At which biaxial strain in the (100) plane does the in-plane stress of PdSn (Pnma) come to −1.1 GPa, within 0.2 GPa? Calculations with PBEsol in VASP 6.6.1 answer this. Only the settings -2, -1, +1 and +2 % are available for this search.

A first run at +1 % returns 1.1 GPa.

The current value is too high. It is known that more stretching needs more tensile stress. This points the search to −1 %, and the run there gives −1.2 GPa.

This meets the target of −1.1 GPa within the tolerance, so no further run follows.